## Locating the biaxial strain in the (010) plane at which PtIrSiGe (Pm) reaches a target strain normal to the plane

Calculations with rev-vdW-DF2 in CP2K determine the biaxial strain in the (010) plane at which PtIrSiGe (Pm) has a strain normal to the plane of 1.4 %, to within 0.1 %. Runs are available only at -1.5, -0.75, +0.75 and +1.5 %.

Run 1 at +1.5 % yields −1.5 %. A crystal that is stretched in a plane usually gets thinner across it. With the value too low, the next run uses +0.75 % and gives −0.7 %. The last two runs, joined by a straight line, put the target near −1.22 %. The run at −1.5 %, the closest setting available, gives 1.4 %. The result lies within tolerance. Total: three runs.

Complete run log, in sequence:

| strain (%) | normal strain (%) |
|---|---|
| 1.5 | −1.5 |
| 0.75 | −0.7 |
| −1.5 | 1.4 |